Search over biaxial strain in the (001) plane for a wanted volume per atom of Ga2AsN (Cm)

For Ga2AsN (Cm), the biaxial strain in the (001) plane was sought at which the volume per atom equals 17.35 Å³, within 0.02 Å³. The answer was obtained from MACE-MPA-0 calculations in MACE 0.3.16. No runs can be made at settings other than -1, -0.5, 0, +0.5 and +1 %.

The search was started at −1 %, where 17.07 Å³ was obtained.

The run so far gave a value that is too low, and stretching a crystal usually gives it more volume. This points towards −0.5 %, which was run next and gave 17.16 Å³.

A straight line through the last two runs reaches the target at about +0.56 %. The nearest available setting, +0.5 %, was run next and gave 17.34 Å³.

This lies within the tolerance, and the search was stopped after three runs.